The band gap of 14 crystals that contain yttrium is calculated one by one with optB88-vdW in SIESTA 5.4.2 until one comes to 4.13 eV within 0.20 eV. The mean atomic mass is already known for each candidate:

```
candidate         mean atomic mass (u)
YRu2ReSi2 (Cmmm)                 88.90
YScO3 (C2/m)                     36.37
Y2Mg3Zn5 (Amm2)                  57.76
Y4PTe3 (Pm-3m)                   96.17
YAlO3 (R-3c)                     32.78
YTaBr7F (P1)                     84.82
YIO (P4/nmm)                     77.27
YZn (CsCl type)                  77.14
YTl (CsCl type)                 146.64
YOs2ReSi2 (Cmmm)                118.62
Y2O3 (P-3m1)                     45.16
YScIn2N4 (Cm)                    52.44
LaYO3 (P-3m1)                    55.16
YTaIBr7 (P1)                     95.61
```

Within crystals that contain yttrium, earlier data link a higher mean atomic mass with a smaller band gap in most cases. This guides the choice, and the rule is not applied beyond crystals that contain yttrium. Starting with YAlO3, the calculated band gap is 5.04 eV. Too high: the search moves to a higher mean atomic mass, choosing Y2O3 (45.16 u). The result is 4.14 eV. This crystal is the one sought, and the search ends after two runs.